Goal: find the pressure at which the density of states near the Fermi level of PtMo3 (Pm-3n) reaches 0.99 states/eV per atom, within 0.01 states/eV per atom. We run PBEsol calculations in GPAW. We can run the calculations only at 0, 5, 10 and 20 GPa.

The run at 0 GPa gives 1.02 states/eV per atom. The first run sits at an end of the available settings and comes out too high. That leaves settings on one side only. Next is 10 GPa, which gives 0.96 states/eV per atom.

The linear estimate from the last two runs points to 5.0 GPa. We run at 5 GPa, the closest setting we have, and get 0.99 states/eV per atom. That lies close enough to 0.99 states/eV per atom, and the search ends after three runs.